**Biaxial strain in the (001) plane needed for a given density of ZnGa4CdO8 (C2/m)**

The question is at which biaxial strain in the (001) plane the density of ZnGa4CdO8 (C2/m) reaches 6.097 g/cm³, within 0.008 g/cm³. Calculations with GFN1-xTB in tblite answer it. Runs are available only at -1, -0.5, 0, +0.5 and +1 %.

Starting at -1 %, the calculation gives 6.113 g/cm³. So far the result is too high. Because stretching a crystal usually lowers its density, the search moved to -0.5 %. That run gave 6.074 g/cm³. No available setting reaches 6.097 g/cm³ within the tolerance. The bracketing neighbours are -1 % and -0.5 %. The closest result is 6.113 g/cm³, from -1 %. A straight line through both results crosses the target at roughly -0.79 %.